Aim: to find the biaxial strain in the (110) plane at which the volume per atom of Sr2GaSbO6 (Fm-3m) reaches 12.584 Å³, within 0.030 Å³. Method: PBEsol calculations in VASP 6.6.1. The available settings are limited to -1, 0, +1 and +2 %, and each run uses one of these.

Starting at 0 %, the calculation yields 12.248 Å³.

The current result is too low. It is known that stretching a crystal usually gives it more volume, so the search moves to +1 %, where the value is 12.415 Å³.

The last two runs, joined by a straight line, place the target at about +2.0 %. At +2 %, the nearest setting available, the result is 12.585 Å³.

This meets the target of 12.584 Å³ within the tolerance, and the search stops here.

The following table lists the runs in full, in the order in which they were done.

| strain (%) | volume per atom (Å³) |
|---|---|
| 0 | 12.248 |
| 1 | 12.415 |
| 2 | 12.585 |